The strain along [110] under uniaxial stress at which TiAl2Pt (Heusler) reaches a chosen uniaxial stress

Using PBE in VASP, I searched for the strain along [110] under uniaxial stress at which the uniaxial stress of TiAl2Pt (Heusler) equals 0.780 GPa, within a tolerance of 0.100 GPa. Only the settings -1, -0.5, +0.5 and +1 % can be run, and no values in between.

At +1 %, the first calculation gave 1.494 GPa.

With the result too high, I relied on the fact that more stretching needs more tensile stress. That points towards −0.5 %, which gave −0.730 GPa.

Drawing a straight line through the last two results, one arrives at about +0.52 %. The closest setting available is +0.5 %, and it gave 0.745 GPa.

As this is within the tolerance, no further runs were needed. The search took three runs in total.